The aim is to find the strain along [11-20] under uniaxial stress at which the mean nearest-neighbour distance of ZnSnO3 (R3c) reaches 2.0309 Å, within 0.0006 Å. This is determined by calculations with MACE-MPA-0 in MACE. Calculations are available only at the following settings: -2, -1, 0, +1 and +2 %.

Run 1 is made at +2 % and gives 2.0381 Å. It is known that stretching a crystal usually moves its atoms apart. As the value was too high, the search moved to 0 %, and the result was 2.0356 Å. The direction was correct but the step too small. Continuing to −1 % gives 2.0306 Å. The result agrees with the target of 2.0309 Å within the tolerance, so no further runs were made.

Table of all runs, listed in the order in which they were carried out:

```json
[
  {"strain (%)": 2, "mean nearest-neighbour distance (Å)": 2.0381},
  {"strain (%)": 0, "mean nearest-neighbour distance (Å)": 2.0356},
  {"strain (%)": -1, "mean nearest-neighbour distance (Å)": 2.0306}
]
```